**Which biaxial strain in the (001) plane gives Ni2PdPtGe4 (Pm) the right density**

Here we're looking for the biaxial strain in the (001) plane that gives Ni2PdPtGe4 (Pm) a density of 9.629 g/cm³, within 0.008 g/cm³. The calculations are done with MACE-MPA-0 in MACE 0.3.16. The runs are limited to 0, +0.75, +1.5 and +2.25 %, with nothing in between.

Our first run is at +1.5 %, and it comes out at 9.525 g/cm³. The value so far is too low, and we know that stretching a crystal usually lowers its density. That points us to 0 %, which gives 9.628 g/cm³. That's within the tolerance of the target, so we can stop here.